### Screening bismuth-doped crystals by maximum gap near the Fermi level

We search 15 bismuth-doped crystals for one with a maximum gap near the Fermi level of 3.73 eV, within 0.10 eV. One candidate at a time is calculated with PBEsol in VASP. The table below lists the change in volume per atom for each candidate. These values come from earlier calculations.

```
candidate,crystal structure,defect,change in volume (%)
Na3Sb,Cmcm,"Bi-doped, −1.2% biaxial strain in the (11-20) plane, cell of 32 atoms",0.328
GeSnO4,P-42_1m,"Bi-doped, cell of 24 atoms",3.369
Cd2SeS,R3m,"Bi-doped, −3% biaxial strain in the (0001) plane, cell of 28 atoms",2.520
GeSnS4,I-4,"Bi-doped, cell of 30 atoms",2.827
Sr3HfTi2O9,P-3m1,"Bi-doped, cell of 30 atoms",5.857
Mg2SiGeN4,Pc,"Bi-doped, cell of 32 atoms",4.013
CaMgSi2O6,C2/c,"Bi-doped, cell of 40 atoms",6.679
Pb2TeSe,R-3m,"Bi-doped, cell of 28 atoms",-0.104
CdCu2SiSe4,I-4,"Bi-doped, cell of 32 atoms",2.406
TiSnPb2O6,R3m,"Bi-doped, cell of 30 atoms",1.492
Li5TiP3,C2/c,"Bi-doped, cell of 36 atoms",3.558
SrSnO3,Imma,"Bi-doped, cell of 30 atoms",3.077
CdCu2SnS4,I-42m,"Bi-doped, cell of 32 atoms",1.402
Mg3TeC,Pm-3m,"Bi-doped, cell of 40 atoms",0.191
Y2Si2O7,C2/m,"Bi-doped, cell of 33 atoms",3.837
```

The choice is guided by earlier results for bismuth-doped crystals. In these, the crystals with a larger change in volume per atom mostly also have a larger maximum gap near the Fermi level.

1. First, Bi-doped GeSnS4 is calculated. The result is a maximum gap near the Fermi level of 1.20 eV.
2. To raise the result, we choose a larger change in volume per atom. The candidate Bi-doped CaMgSi2O6 (6.679 %) gives 3.69 eV.

This result is within the tolerance, so this is the crystal being sought.